**Target volume per atom for La4Zr3O12 (R-3): search over the share of Zr replaced by Hf**

The aim is to find the share of Zr replaced by Hf at which La4Zr3O12 (R-3) has a volume per atom of 13.476 Å³, to within 0.005 Å³. Calculations use PBEsol in Quantum ESPRESSO. The choice of setting is limited to 0, 33.3, 66.7 and 100 %.

The search begins at 100 %, which gives 13.412 Å³.

The search started at an end of the range. That result is too low. The remaining settings all lie on one side. We run 66.7 % next and obtain 13.459 Å³.

The direction was right, the step too short. We continue to 33.3 % and get 13.475 Å³.

This is within the tolerance, so the search ends.